**Locating the biaxial strain in the (0001) plane at which TiTeSe (P-3m1) reaches a target volume per atom**

Target: a volume per atom of 23.312 Å³ for TiTeSe (P-3m1), within 0.050 Å³. Variable: biaxial strain in the (0001) plane. Method: PBE+D3(BJ) in GPAW. The available settings are limited to -2, -1, 0, +1 and +2 %.

At 0 % the result is 23.515 Å³.

Current result: too high. Because stretching a crystal usually gives it more volume, the search moves to −1 %. Result: 23.302 Å³.

The target is 23.312 Å³, and this result is within tolerance. The search ends after two runs.